Target for Au (fcc): a lattice parameter a of 4.01 Å, within 0.01 Å. I vary the share of Au replaced by Pd and calculate each setting with r2SCAN in the unnamed code. My calculations are restricted to 0, 25, 50, 75 and 100 %, so the answer has to come from those runs.

I start at 75 %, which gives 3.96 Å. Too low. With a single run I cannot tell the direction, so I make a second run at 25 %, which gives 4.07 Å. A straight line through the last two runs reaches the target at about 52 %. The nearest available setting is 50 %, which gives 4.01 Å. That is inside the tolerance, and I need no further runs.